# The volume per atom of MgSnPb4S6 (P2/m) as a function of the biaxial strain in the (100) plane

For MgSnPb4S6 (P2/m), we look for the biaxial strain in the (100) plane that brings the volume per atom to 25.285 Å³, allowing a tolerance of 0.020 Å³. Each run is a PBE calculation in GPAW. For this question, results are available only for 0, +0.5, +1 and +1.5 %.

The first run, at 0 %, gives 25.150 Å³. We know that stretching a crystal usually gives it more volume. With the current value too low, this points to +1 % as the next setting, and the run there gives 25.431 Å³. A straight line through the last two runs reaches the target at about +0.48 %. The nearest setting available is +0.5 %, which gives 25.291 Å³. With 25.291 Å³ at +0.5 %, the target of 25.285 Å³ is met. This took three runs in all.